The target is a volume per atom of 15.2 Å³ for Ba3NbRhO7 (I4mm), with a tolerance of 0.1 Å³. We vary the biaxial strain in the (100) plane and calculate each setting with PBEsol in VASP 6.6.1. Keep in mind that calculations can be run only at -1.2, 0, +1.2 and +2.4 %, so the answer has to be one of these settings.

A first run at 0 % yields 14.7 Å³. The result so far is too low, and stretching a crystal usually gives it more volume. On that basis the search continues with +1.2 %, which returns 14.9 Å³. Drawing a straight line through the last two results, we expect the target at about +3.0 %. The nearest setting we can use is +2.4 %, and it gives 15.2 Å³. Since this is within the tolerance, we stop here.

For reference, every run is collected in the following table in the order it was carried out.

```
strain (%)	volume per atom (Å³)
0	14.7
1.2	14.9
2.4	15.2
```